The aim here is to find the strain along [11-20] under uniaxial stress at which the density of LaCrGe3 (P6_3/mmc) reaches 7.017 g/cm³, within 0.010 g/cm³. Calculations with PBE in Quantum ESPRESSO 7.5 provide the answer. Runs are available at -3, -1.5, 0, +1.5 and +3 % and at no other settings.

The first run, at 0 %, gives 7.043 g/cm³. It is known that stretching a crystal usually lowers its density. Since the value found so far is too high, the search shifts accordingly to +1.5 %, where the result is 6.987 g/cm³. The search closes without a match. The target of 7.017 g/cm³ lies between the results for 0 % and +1.5 %, two adjacent settings, but both miss by more than the tolerance allows. Of the pair, 0 % comes nearest with 7.043 g/cm³. Interpolating linearly between them puts the target at about +0.7 %.